A crystal with the wanted Young's modulus among crystals of space group Pm that contain phosphorus

Goal: find which of 10 crystals of space group Pm that contain phosphorus has a Young's modulus of 71.2 GPa, within 2.0 GPa. We calculate the Young's modulus one candidate at a time with PET-MAD-S 1.6+D3(BJ) in UPET. Earlier calculations supply the formation energy of the candidates. They appear in the following table.

| candidate | formation energy (eV/atom) |
|---|---|
| Ga4AsP3 | -0.48 |
| In10SbAsP8 | -0.33 |
| In4AsP3 | -0.35 |
| AlIn5P6 | -0.41 |
| Al10SbAsP8 | -0.63 |
| Al4AsP3 | -0.68 |
| Ga2In2SbAsP2 | -0.33 |
| In3SbAsP | -0.28 |
| Al2In2SbAs2P | -0.39 |
| Al6SbAsP4 | -0.57 |

The choice follows a trend from earlier results: in crystals of space group Pm that contain phosphorus, the formation energy and Young's modulus mostly move in opposite directions, so a higher formation energy points to a lower Young's modulus.

First candidate: Al2In2SbAs2P. Its Young's modulus comes out at 78.3 GPa. That is too high, so we move to a crystal with a higher formation energy: In4AsP3, at -0.35 eV/atom. It gives 74.9 GPa. We need a lower value and turn to In10SbAsP8, with a higher formation energy of -0.33 eV/atom. It returns 72.5 GPa. This is the crystal we want, and the search ends.